At what pressure does the volume per atom of BeTe (zinc blende) equal 20.8 Å³ to within 0.1 Å³? This is determined by PBEsol calculations in VASP. Runs can be performed at 0, 2, 4 and 6 GPa, and at no other setting.

The search begins at 6 GPa, where the value obtained is 20.3 Å³. It is known that pressure lowers the volume per atom. With the present value too low, the next run uses 2 GPa and gives 21.4 Å³. Assuming a straight line through the last two results, the target lies near 4.2 GPa. The run is made at the closest available setting, 4 GPa, and gives 20.8 Å³. The tolerance is met, and no further runs are needed. The search took three runs.

All runs described above are listed below in the order in which they were made.

| pressure (GPa) | volume per atom (Å³) |
|---|---|
| 6 | 20.3 |
| 2 | 21.4 |
| 4 | 20.8 |